I searched for the biaxial strain in the (001) plane at which the volume per atom of Si2GeSn3N8 (Pm) comes to 13.68 Å³, with a tolerance of 0.03 Å³, running PET-MAD-S 1.6 in UPET. For this I'm restricted to runs at -2, -1, 0, +1 and +2 %.

I started at +1 % and got 13.86 Å³.

At this point the value is too high. Since stretching a crystal usually gives it more volume, I moved to 0 %, which gave 13.69 Å³. That meets the target within the tolerance, after two runs.